Target: a density of 8.61 g/cm³ for TaNbP2 (Cm), with a tolerance of 0.01 g/cm³. We vary the biaxial strain in the (010) plane and calculate each case with PET-OMat-S in UPET. The available runs are at -0.8, 0, +0.8 and +1.6 % only.

The first run, at +1.6 %, gives 8.54 g/cm³. So far the result is too low. The physics helps here: stretching a crystal usually lowers its density. Following that, we run 0 % and obtain 8.69 g/cm³. A straight line through the last two runs reaches the target at about +0.85 %. The nearest available setting is +0.8 %, and it gives 8.61 g/cm³. That is within the tolerance, so the search stops here.

All the runs so far appear below, from first to last.

\begin{tabular}{lr}
\hline
strain (\%) & density (g/cm³) \\
\hline
1.6 & 8.54 \\
0 & 8.69 \\
0.8 & 8.61 \\
\hline
\end{tabular}